Among 16 crystals of three elements, which one reaches a minimum direct gap of 1.34 eV within 0.10 eV? PBE calculations in GPAW test one candidate at a time. Structural relaxation preceded these calculations and used PBEsol.

The mean atomic mass of each candidate is already known:

\begin{tabular}{lr}
\hline
candidate & mean atomic mass (u) \\
\hline
ScInSe3 (P6\_3/mmc) & 79.3 \\
ZrHfSe4 (P2\_1/m) & 97.6 \\
CsScF4 (I-4m2) & 42.3 \\
CaMnO3 (I4/mcm) & 28.6 \\
YTaO4 (P2\_1) & 55.6 \\
AlBiO3 (Cm) & 56.8 \\
MgZn3O4 (Pm) & 35.6 \\
Li2AgCl3 (Immm) & 38.0 \\
Ti3SiO8 (Cmmm) & 25.0 \\
Li7BiO6 (R3) & 25.3 \\
Ga3In5S8 (C2) & 65.0 \\
Ga4Sb3P (P-4m2) & 84.4 \\
NbInC2 (P6\_3mc) & 57.9 \\
Ta3SbO10 (Pmm2) & 58.9 \\
VBO4 (I-4) & 21.0 \\
Mg3Zn2Se5 (C2/m) & 59.9 \\
\hline
\end{tabular}

The search is guided by a trend seen in earlier results for crystals of three elements: where the mean atomic mass is higher, the minimum direct gap is mostly smaller. The first candidate is Li7BiO6, with a minimum direct gap of 2.37 eV. This is too high, so the next candidate has a higher mean atomic mass: Li2AgCl3, at 38.0 u. It gives 3.57 eV. This goes against the rule of thumb: the value for Li2AgCl3 lies further from the target. Other factors besides the mean atomic mass play a part. Since the value lies above the target, Ga3In5S8 is chosen next for its higher mean atomic mass of 65.0 u. It yields 1.00 eV. By a linear estimate, the target lies at a mean atomic mass of about 61.4 u. The next candidate is Mg3Zn2Se5, nearest at 59.9 u, with a result of 0.57 eV. For Mg3Zn2Se5, the result moved the wrong way. The mean atomic mass is therefore not the only guide. To raise the result, a crystal with a lower mean atomic mass is taken: YTaO4 (55.6 u). Its result is 3.18 eV. The result is too high. A crystal with a higher mean atomic mass follows, NbInC2 at 57.9 u, and gives 1.28 eV. Its result meets the target of 1.34 eV within the tolerance, and the search among the crystals ends.